Selection of crystals that contain aluminium by maximum zone-centre phonon frequency without LO shift

SevenNet-l3i5 calculations in SevenNet 0.13.0 are used to find, among 12 crystals that contain aluminium, one with a maximum zone-centre phonon frequency without LO shift of 694.66 cm⁻¹. A result within 20.00 cm⁻¹ counts as a match. Candidates are calculated one by one.

Earlier calculations provide these values of the mean nearest-neighbour distance:

```
candidate   structure  mean nearest-neighbour distance (Å)
AlCu6Si          Pmm2                                2.554
Al3NiRhRu        P4mm                                2.565
TiAlO3            R3c                                1.915
Al4NiAg2Ir       Pmm2                                2.579
TiAl4Cu          Amm2                                2.721
AlIn2Cu3O6      P-3m1                                1.922
Hf2AlB2          Cmmm                                2.242
Zr3AlMo2N6       P3m1                                2.209
Th2Al          I4/mcm                                3.103
ZrHfAlN3         P3m1                                2.155
ScAlCu2O4        C2/m                                1.896
Sc5Al2Sb7        C2/m                                2.878
```

Among crystals that contain aluminium, those with a larger mean nearest-neighbour distance mostly have a lower maximum zone-centre phonon frequency without LO shift. The search uses this as a guide.

1. The first candidate is Sc5Al2Sb7. Its maximum zone-centre phonon frequency without LO shift comes out at 194.37 cm⁻¹.
2. This is too low. A crystal with a smaller mean nearest-neighbour distance is next: AlIn2Cu3O6, with 1.922 Å. It gives 718.66 cm⁻¹.
3. Too high. ZrHfAlN3 is chosen next for its larger mean nearest-neighbour distance of 2.155 Å. The result is 694.06 cm⁻¹.

This crystal is the one sought. The search ends.